**Finding a match for a given formation energy in crystals that contain titanium**

Task: find which of 12 crystals that contain titanium has a formation energy of -2.86 eV/atom, within 0.10 eV/atom. The formation energy is calculated for one candidate at a time, with PBEsol in VASP.

Earlier calculations give the mean nearest-neighbour distance of each candidate:

<table>
<tr><th>candidate</th><th>mean nearest-neighbour distance (Å)</th></tr>
<tr><td>BaTi2PbO6 (Pmm2)</td><td>2.0429</td></tr>
<tr><td>Ti2GeSnS6 (P4/mmm)</td><td>2.5152</td></tr>
<tr><td>ZrTiV2O8 (C222)</td><td>1.9174</td></tr>
<tr><td>TiMoC (I-4m2)</td><td>2.0332</td></tr>
<tr><td>TiGe (I-4m2)</td><td>2.5373</td></tr>
<tr><td>HfTi3O8 (P2/m)</td><td>1.9696</td></tr>
<tr><td>Ba4TiSn3S12 (I4mm)</td><td>2.5412</td></tr>
<tr><td>Mg2ZrHfTi2O10 (Cm)</td><td>1.9542</td></tr>
<tr><td>HfTiSi2S8 (I-4m2)</td><td>2.1922</td></tr>
<tr><td>Mg2TiGeO6 (C2/m)</td><td>1.9470</td></tr>
<tr><td>TiPbTeO2 (I4mm)</td><td>2.3080</td></tr>
<tr><td>TiVW2O8 (Cmm2)</td><td>1.9246</td></tr>
</table>

For crystals that contain titanium, earlier results show a trend: those with a larger mean nearest-neighbour distance mostly have a higher formation energy. The search uses this. We start with TiPbTeO2. Result: -1.61 eV/atom. Too high. We choose BaTi2PbO6, with a smaller mean nearest-neighbour distance of 2.0429 Å. It gives -2.82 eV/atom. This is the crystal in question, and the search is done.